## The biaxial strain in the (111) plane at which CaS (rock salt) reaches the wanted density

In this part we want to find the biaxial strain in the (111) plane at which the density of CaS (rock salt) reaches 2.729 g/cm³, within 0.004 g/cm³. To answer this we ran calculations with LDA in SIESTA. Only the settings -0.8, 0, +0.8 and +1.6 % were possible for the runs.

At 0 %, the result is 2.756 g/cm³. Since stretching a crystal usually lowers its density and our value was too high, it made sense to try +0.8 % next. That run gave 2.729 g/cm³. That lies within the tolerance of the target, so no more runs are needed.